Of 13 films that contain nickel, the one whose maximum atomic spin moment equals 2.11 μB to within 0.10 μB is to be identified. Calculations are done singly, with WC using SIESTA 5.4.2. The crystal structures were relaxed beforehand with PBEsol.

The density of states near the Fermi level of each candidate is known from earlier calculations and is listed below.

| candidate | crystal structure | film | DOS within 0.2 eV of the Fermi level (states/eV per atom) |
|---|---|---|---|
| FeNi2(110) | I4/mmm | 5.2 Å | 1.18 |
| CoNi3B2(110) | Fmm2 | 5.4 Å | 0.93 |
| FeCo2Ni(100) | I-4m2 | 7.0 Å | 1.09 |
| NiPt(110) | P4/mmm | 7.6 Å | 1.61 |
| Mn2Co3Ni3(111) | – | 8 Å, Co at the surface | 1.22 |
| CoNiPd2(110) | Pmm2 | 8.5 Å | 1.19 |
| CoNi2Cu(110) | Pmm2 | 4.0 Å | 1.22 |
| Mn2Ni3Pd3(111) | – | 8 Å, Pd at the surface | 1.04 |
| NiCu(110) | C2/m | 4.7 Å | 1.34 |
| NiPd(001) | C2/m | 8.6 Å | 1.49 |
| CoNi(110) | P4/mmm | 8.6 Å | 1.30 |
| Fe2NiPt(110) | Pmmm | 6.4 Å | 0.87 |
| MnGaNi2(100) | I4/mmm | 7.5 Å | 0.71 |

Earlier results for films that contain nickel show that those with a higher density of states near the Fermi level mostly have a smaller maximum atomic spin moment. This trend guides the choice of candidates here.

Starting with NiPt(110), the result was 0.79 μB.

Too low. Following the rule of thumb, NiCu(110) was chosen next for its lower density of states near the Fermi level of 1.34 states/eV per atom, and it gave 0.54 μB.

The result for NiCu(110) moved away from the target, contrary to the rule of thumb. The density of states near the Fermi level is evidently not the sole factor. The search continues. As the value is too low, the search moved to a lower density of states near the Fermi level, choosing Mn2Ni3Pd3(111) (1.04 states/eV per atom). The calculation gave 3.68 μB.

The straight line through the two latest results met the target at a density of states near the Fermi level of about 1.19 states/eV per atom, and CoNiPd2(110), at 1.19 states/eV per atom, was the nearest candidate left. It gave 2.04 μB.

This identifies the crystal in question, and no further candidates were examined.